## Finding the biaxial strain in the (0001) plane that gives In5As2P3 (R3m) a target volume per atom

For In5As2P3 (R3m) we ask which biaxial strain in the (0001) plane gives a volume per atom of 26.7 Å³ within 0.1 Å³. The answer comes from a series of GFN1-xTB calculations carried out in tblite. Only -2.4, -1.2, 0, +1.2 and +2.4 % can be chosen as settings for a run.

We begin with 0 %, which gives 27.1 Å³. The value so far is too high. Since stretching a crystal usually gives it more volume, the next run uses -1.2 %, which gives 26.7 Å³. This is close enough to 26.7 Å³, so the search is complete after two runs.